Finding the biaxial strain in the (001) plane at which Mg2C3 (Pnnm) reaches a target strain normal to the plane

The question is at which biaxial strain in the (001) plane the strain normal to the plane of Mg2C3 (Pnnm) reaches -1.09 %, within 0.10 %. We answer it with PET-OMat-S calculations in UPET 0.3.1. The available runs are at -2, -1, +1 and +2 % only.

Run one, at -2 %: 2.09 %. The value so far is too high. Since a crystal that is stretched in a plane usually gets thinner across it, the next setting to try is -1 %, and it gives 0.90 %. Drawing a line through the last two points puts the target near +0.7 %. We take +1 %, the closest option, and get -0.74 %. Good direction, not there yet. Going further to +2 % gives -1.39 %. Between +1 % and +2 %, which are neighbours, the result passes through -1.09 %. Still, neither run is within the tolerance. We report +2 % as the closest, at -1.39 %. A straight line between the two points gives about +1.5 % for the target.